# Searching among crystals of four elements for a wanted maximum zone-centre phonon frequency without LO shift

Using PBE in VASP, we calculate the maximum zone-centre phonon frequency without LO shift of 12 crystals of four elements one by one until a value of 344.67 cm⁻¹, within 50.00 cm⁻¹, turns up.

We start from the mean nearest-neighbour distance of each candidate, known from earlier calculations:

```json
[
  {"candidate": "HfSiGe2O8", "structure": "P2", "mean nearest-neighbour distance (Å)": 1.8409},
  {"candidate": "HfTeH2O6", "structure": "R-3", "mean nearest-neighbour distance (Å)": 1.5711},
  {"candidate": "Be2Hg2SeS3", "structure": "P3m1", "mean nearest-neighbour distance (Å)": 2.2943},
  {"candidate": "Li2TaNbO6", "structure": "P4/mmm", "mean nearest-neighbour distance (Å)": 2.1290},
  {"candidate": "Nb2MnCoSb2", "structure": "R3m", "mean nearest-neighbour distance (Å)": 2.5541},
  {"candidate": "Mg2SiSnN4", "structure": "I-4", "mean nearest-neighbour distance (Å)": 1.8970},
  {"candidate": "Tl2SnAs2S6", "structure": "P-3", "mean nearest-neighbour distance (Å)": 2.4800},
  {"candidate": "CsRbICl", "structure": "R3m", "mean nearest-neighbour distance (Å)": 3.5458},
  {"candidate": "NaLaSbI", "structure": "P4/mmm", "mean nearest-neighbour distance (Å)": 3.2420},
  {"candidate": "GaBPN", "structure": "P3m1", "mean nearest-neighbour distance (Å)": 1.7863},
  {"candidate": "Hf2NiPtGe2", "structure": "P-4m2", "mean nearest-neighbour distance (Å)": 2.5764},
  {"candidate": "CdHSCl", "structure": "P6_3mc", "mean nearest-neighbour distance (Å)": 2.0401}
]
```

Earlier results for crystals of four elements show that those with a larger mean nearest-neighbour distance mostly have a lower maximum zone-centre phonon frequency without LO shift. We use this to guide the choice.

1. The first candidate is Li2TaNbO6, with a maximum zone-centre phonon frequency without LO shift of 885.36 cm⁻¹.
2. That result is too high, so a crystal with a larger mean nearest-neighbour distance comes next: Hf2NiPtGe2, whose mean nearest-neighbour distance is 2.5764 Å. It gives 231.40 cm⁻¹.
3. The linear estimate from the last two results points to a mean nearest-neighbour distance near 2.4989 Å. The nearest remaining crystal is Tl2SnAs2S6 (2.4800 Å), which gives 378.61 cm⁻¹.

With 378.61 cm⁻¹, Tl2SnAs2S6 is close enough to 344.67 cm⁻¹, and the search ends after three runs.